Using PBEsol in Quantum ESPRESSO 7.5, we search for the pressure at which the density of MgNi3C (Pm-3m) equals 6.564 g/cm³ within 0.020 g/cm³. In this exercise, calculations are limited to 0, 3, 6, 9 and 12 GPa.

Starting at 6 GPa, we obtain 6.767 g/cm³. At this point the result is too high, and pressure raises the density. The search therefore continues with 3 GPa, which yields 6.668 g/cm³. Fitting a straight line through the last two runs gives about -0.2 GPa for the target. The next run is therefore at 0 GPa, the nearest available setting, and gives 6.566 g/cm³. That is close enough to the target of 6.564 g/cm³, and we stop after three runs.